# Mean nearest-neighbour distance of LaYAlGaO6 (R3) as a function of biaxial strain in the (0001) plane

I wanted to know at which biaxial strain in the (0001) plane the mean nearest-neighbour distance of LaYAlGaO6 (R3) reaches 2.028 Å, within 0.003 Å. I answered this with calculations using PBE in VASP 6.6.1. Only the settings -3, -1.5, 0, +1.5 and +3 % are open to calculation here.

At 0 %, the first run gives 2.011 Å. The current value is too low. From physics, stretching a crystal usually moves its atoms apart. The next setting is therefore +3 %, and there the value is 2.046 Å. Taking the last two runs and joining them by a straight line gives about +1.5 % for the target. Running +1.5 %, the closest available, gives 2.029 Å. The result meets the target of 2.028 Å within the tolerance, so the search ends after three runs.